**Selecting a crystal with a set transverse speed of sound from crystals of space group P-43m**

Which of 10 crystals of space group P-43m has a transverse speed of sound of 6.86 km/s, within 0.20 km/s? Candidates are calculated one at a time with PET-OMAD-S+D3(BJ) in UPET.

Each candidate's volume per atom, as obtained in earlier calculations, is given here.

| candidate | volume per atom (Å³) |
|---|---|
| Cu4BrCl3 | 18.604 |
| SnC7 | 7.856 |
| Cd4SeS3 | 24.806 |
| B4As3N | 11.232 |
| Cu4Br3Cl | 20.191 |
| Al4As3P | 21.640 |
| B4AsN3 | 7.591 |
| NaSrIn3P4 | 26.266 |
| Al4AsP3 | 20.496 |
| Cd4Se3S | 26.410 |

Among crystals of space group P-43m, earlier results show that a larger volume per atom mostly goes with a lower transverse speed of sound. This guides the choice of candidates. Cd4Se3S comes first and gives 1.54 km/s. The result lies below the target, so the search moves to a smaller volume per atom. SnC7, at 7.856 Å³, gives 6.09 km/s. Too low. A candidate with a smaller volume per atom is next, B4AsN3 (7.591 Å³), which gives 7.00 km/s. This crystal is the one sought, and the search ends.